Among 10 crystals of space group P3m1, I looked for one with a minimum direct gap of 1.770 eV (within 0.060 eV), calculating the candidates one after another with WC in Quantum ESPRESSO. For each candidate, the formation energy is known from previous calculations and is shown below.

```
candidate   formation energy (eV/atom)
BaMg2AsP                       −0.9651
SrMg2AsP                       −0.9853
MgZnSeS                        −0.9739
Al2SbAs                        −0.2533
CaMg2AsP                       −0.9730
Si3Ge                           0.0159
ScAlP2                         −0.7092
GaBP2                          −0.1497
Zn6TeSe3S2                     −0.6308
MgCdHgS3                       −0.7325
```

Since earlier results for crystals of space group P3m1 show that a higher formation energy mostly comes with a smaller minimum direct gap, that relation is used to decide which candidate to try. For the first candidate, GaBP2, the calculated minimum direct gap is 0.957 eV. The value falls short, so the next choice is Zn6TeSe3S2, whose formation energy of −0.6308 eV/atom is lower. Its result is 0.214 eV. This is a step away from the target for Zn6TeSe3S2, which the rule of thumb did not predict, so the formation energy is not the whole story. The search continues with the remaining candidates. As the result lies below the target, the search continues with MgZnSeS, where the formation energy is lower at −0.9739 eV/atom, and obtains 1.581 eV. Being too low, this calls for a candidate with a formation energy that is lower. SrMg2AsP, at −0.9853 eV/atom, gives 1.829 eV. Since this meets the target value 1.770 eV, the search is finished.